Which of 12 films with (001) faces has an ionisation energy of 8.273 eV, to within 0.100 eV? To answer this, candidates are calculated one after another with r2SCAN in VASP 6.6.1. The calculations were performed on structures that had been relaxed with PBEsol beforehand. The band gap of each candidate is known from earlier calculations and is listed below.

```
candidate,crystal structure,film,band gap (eV)
YbTe(001),–,"12 Å, Yb at the surface",1.752
SrO(001),rock salt,15.4 Å,2.980
MgO(001),rock salt,4.2 Å,4.012
AgCl(001),rock salt,10.9 Å,1.603
CaSe(001),rock salt,8.8 Å,2.656
MgTa2O6(001),P4_2/mnm,18.4 Å,3.163
OsSe2(001),Pa-3,8.9 Å,0.401
ZrGeO4(001),I4_1/a,10.5 Å,4.449
Ta2O5(001),C2/c,13.4 Å,3.086
MgF2(001),rutile,10.7 Å,6.945
Hf2Sn3O10(001),–,"8 Å, Hf at the surface",2.297
CsI(001),rock salt,15.3 Å,4.599
```

The choice of candidates is guided by earlier results for films with (001) faces, in which a larger band gap mostly accompanies a higher ionisation energy.

1. OsSe2(001) is calculated first. Its ionisation energy is 4.910 eV.
2. This is too low, so a crystal with a larger band gap is taken next. The choice is MgO(001), with a band gap of 4.012 eV, and it gives 5.517 eV.
3. As the result falls short of the target, the next candidate should have a larger band gap. MgF2(001), at 6.945 eV, is chosen and yields 8.268 eV.

The search among the crystals is therefore complete, with this crystal meeting the target of 8.273 eV.